## Tuning the volume per atom of AlNiCuMo (Pmmm) by biaxial strain in the (001) plane

Calculations with PBEsol in VASP were used to locate the biaxial strain in the (001) plane at which the volume per atom of AlNiCuMo (Pmmm) came to 12.931 Å³, within 0.009 Å³. Only the settings -1, -0.5, 0, +0.5 and +1 % were available for the calculations.

The first run, at 0 %, gave 12.840 Å³. Because stretching a crystal usually gives it more volume and the last result was too low, the search proceeded to +1 %. This run gave 12.933 Å³. With this value within the tolerance, the search ended.